Finding the share of Hg replaced by Cd that gives HgSe (zinc blende) a wanted Debye temperature

This entry determines, by PET-OMat-S calculations in UPET, the share of Hg replaced by Cd at which HgSe (zinc blende) attains a Debye temperature of 154.43 K within 2.00 K. Calculations can be done at 0, 25, 50, 75 and 100 % and at no other settings.

Beginning with 75 %, I get 169.44 K. Too high. To find the direction I need a second point, and at 25 % I obtain 154.65 K. The result falls inside the tolerance, and I stop the search at this point.